For Y2HfGeO7 (Cm), the pressure giving a lattice parameter c of 5.8053 Å, with a tolerance of 0.0070 Å, was searched for. The calculations were carried out at the PBE level using the unnamed plane-wave code. The accessible settings are restricted to 0, 2.5, 5, 7.5 and 10 GPa, and no runs are possible at any other value.

At 0 GPa, a value of 5.8991 Å was obtained in the first run.

A value that is too high has been obtained up to this point. Since pressure usually shortens the lattice parameters, the setting 2.5 GPa is selected next, and the result is 5.8561 Å.

A straight line through the last two runs reaches the target at about 5.5 GPa. The nearest available setting, 5 GPa, was used next and gave 5.8197 Å.

The direction of the last step was correct, but a larger change was required. At 10 GPa, 5.7550 Å was obtained.

Since the target is bracketed by the runs at 5 GPa and 10 GPa, 7.5 GPa was chosen as an intermediate setting. It yielded 5.7860 Å.

Between 5 GPa and 7.5 GPa, which are neighbours among the available settings, the target of 5.8053 Å is passed, but neither of their results falls within the tolerance. The result closest to the target is that of 5 GPa, with 5.8197 Å. By a straight line between the two results, the target would be reached at about 6.1 GPa.